The task: find, among 9 lead-doped crystals, a crystal whose change in volume per atom comes within 0.1 % of 2.0 %. VASP computes one candidate after the other with PBE. Earlier calculations already give the distance to the site's neighbours of each candidate, listed below.

| candidate | crystal structure | defect | mean distance to neighbours (Å) |
|---|---|---|---|
| Na2TaNbO6 | R3 | Pb-doped, cell of 30 atoms | 2.6926 |
| Ti2SnC | P6_3/mmc | Pb-doped, cell of 32 atoms | 3.0889 |
| AlGa2InSb4 | Pm | Pb-doped, cell of 32 atoms | 2.9596 |
| Ti5C2N3 | C2/m | Pb-doped, cell of 30 atoms | 2.2953 |
| GaN | zinc blende | Pb-doped, cell of 32 atoms | 2.2522 |
| Zr3VN4 | Pm-3m | Pb-doped, cell of 32 atoms | 2.4954 |
| Ti2InFe4As | R-3m | Pb-doped, cell of 32 atoms | 2.7984 |
| HfTa2Nb4N7 | C2/m | Pb-doped, cell of 42 atoms | 2.4152 |
| Li2ZrO3 | C2/c | Pb-doped, cell of 36 atoms | 2.5708 |

Earlier results for lead-doped crystals show that those with a larger distance to the site's neighbours mostly have a smaller change in volume per atom. This trend guides the choice of candidates.

Pb-doped Ti2SnC goes first, with a change in volume per atom of 0.6 %. Too low. We turn to Pb-doped AlGa2InSb4, whose distance to the site's neighbours is smaller at 2.9596 Å, and obtain 1.1 %. The last two results, joined by a straight line, suggest a distance to the site's neighbours of about 2.7269 Å. Among those left, Pb-doped Na2TaNbO6 (2.6926 Å) fits best. Its result is 2.0 %. With that, the search finds its crystal and ends.